# Progress report: biaxial strain in the (0001) plane and the elastic constant C33 of ScGaN2 (P3m1)

The aim of this search is the biaxial strain in the (0001) plane that brings the elastic constant C33 of ScGaN2 (P3m1) to 157.1 GPa within 8.0 GPa. All runs use PBEsol in Quantum ESPRESSO. For this question I am limited to the settings -3, -1.5, 0, +1.5 and +3 %, and I cannot place runs between them.

I started at -1.5 %, which gives 230.6 GPa. This is too high. One run does not tell me which direction to go, so I made a second run at -3 %, which gives 267.6 GPa.

The linear estimate from the last two runs is about +1.5 %. At +1.5 %, the nearest setting I can use, the result is 153.5 GPa. That result, 153.5 GPa at +1.5 %, is close enough to 157.1 GPa, and the search ends here after three runs.